This example shows how to search for the biaxial strain in the (010) plane that brings the mean nearest-neighbour distance of NiPtSi2 (Pmn2_1) to 2.3740 Å, within 0.0020 Å. Each run is a PBEsol calculation in VASP 6.6.1. Each calculation has to use one of the settings listed here: 0, +1.5, +3 and +4.5 %.

The first run, at +1.5 %, gives 2.3583 Å. At the moment the value is too low. It helps to recall that stretching a crystal usually moves its atoms apart. Following this, we choose +3 %, and the result is 2.3739 Å. That is close enough to the target of 2.3740 Å, and we can stop.